The question addressed is which share of In replaced by Ga gives InSb (rock salt) a lattice parameter a of 6.0189 Å to within 0.0200 Å. The answer comes from a series of r2SCAN calculations in VASP 6.6.1. The available settings are 0, 25, 50, 75 and 100 %, and runs at any other setting are not possible.

A first calculation at 0 % yields 6.0887 Å.

With the starting setting at the edge of what is available and its result above the target, the search can only proceed in one direction. It moves to 50 %, where the calculation returns 5.9324 Å.

Following a straight line through the previous two runs, the target should lie near 22 %. The nearest setting that can be used is 25 %, and it yields 6.0147 Å.

Since the result falls inside the tolerance, the search is complete after three runs.